Runs with WC in FLEUR MaX-R8.1 are used to find the biaxial strain in the (0001) plane at which MoS2 (P6_3/mmc) has a band gap of 0.58 eV, to within 0.02 eV. The geometries were taken from an earlier relaxation with PBE+D3(BJ). Calculations are available only at the following settings: 0, +1.2, +2.4 and +3.6 %.

A first calculation at 0 % gives 0.72 eV. With the first value too high at an end of the available range, all remaining settings lie on one side of it. Next comes +2.4 %, at which the result is 0.58 eV. The result agrees with the target of 0.58 eV within the tolerance, so the search stops here.